## The density of HfCo2Si2 (I4/mmm) as a function of pressure: locating the target

The question for HfCo2Si2 (I4/mmm) is at which pressure its density reaches 9.421 g/cm³, within 0.010 g/cm³. We are answering it with LDA calculations in Quantum ESPRESSO. Runs are only possible at 0, 2, 4 and 6 GPa.

First up is the run at 6 GPa, which gives 9.506 g/cm³. So far the result is too high. Since pressure raises the density, we moved to 4 GPa next, and that gave 9.427 g/cm³. That result falls inside the tolerance, which completes the search.